Finding the thickness of a film with (11-20) faces at which CdTe (wurtzite) reaches a target ionisation energy

Target: an ionisation energy of 5.68 eV ± 0.01 eV for CdTe (wurtzite). Runs with SCAN in VASP 6.6.1 vary the thickness of a film with (11-20) faces until the target is met. The crystal structures come from an earlier relaxation with r2SCAN. Runs are possible only at 6.9, 9.2, 11.5 and 13.8 Å.

We start at 11.5 Å and get 5.57 eV. That is too low. One run does not show which way to go, so a second run follows at 6.9 Å. It gives 5.68 eV. This meets the target of 5.68 eV within the tolerance, and the search stops.